Searching crystals of space group P-43m that contain phosphorus for a given minimum optical phonon frequency

The goal: among 14 crystals of space group P-43m that contain phosphorus, find a minimum optical phonon frequency of 180.3 cm⁻¹. Within 8.0 cm⁻¹ is fine. The minimum optical phonon frequency comes from PET-OMat-S, run in UPET 0.3.1, candidate by candidate.

Here is what earlier calculations give for the bulk modulus of each candidate.

| candidate | bulk modulus (GPa) |
|---|---|
| Zr4Co4Sb3P | 127.05 |
| In4Sb3P | 41.62 |
| Si3P4 | 71.03 |
| GaIn3P4 | 62.60 |
| Al4As3P | 70.74 |
| In3BP4 | 73.80 |
| GaB3P4 | 127.95 |
| Al4PN3 | 154.66 |
| Sc3BePS4 | 76.13 |
| AlIn3P4 | 64.92 |
| B4PN3 | 281.01 |
| Y3BePS4 | 71.02 |
| Mg3Cu3P4 | 75.01 |
| Zn3Cd3P4 | 55.68 |

In crystals of space group P-43m that contain phosphorus, earlier results link the two. A higher bulk modulus mostly means a higher minimum optical phonon frequency. We let that steer the choice. We start with In4Sb3P. Its minimum optical phonon frequency comes out at 37.1 cm⁻¹. That's below the target. We go for a higher bulk modulus: Zr4Co4Sb3P, with 127.05 GPa. Result: 97.4 cm⁻¹. Too low. So next we want a higher bulk modulus. That's Al4PN3, at 154.66 GPa. It gives 231.3 cm⁻¹. Draw a straight line through the last two results. Target at a bulk modulus of about 144.14 GPa. So we take GaB3P4, whose bulk modulus is 127.95 GPa. That gives 179.7 cm⁻¹. That is within the tolerance of the target. So we have found it, after four runs.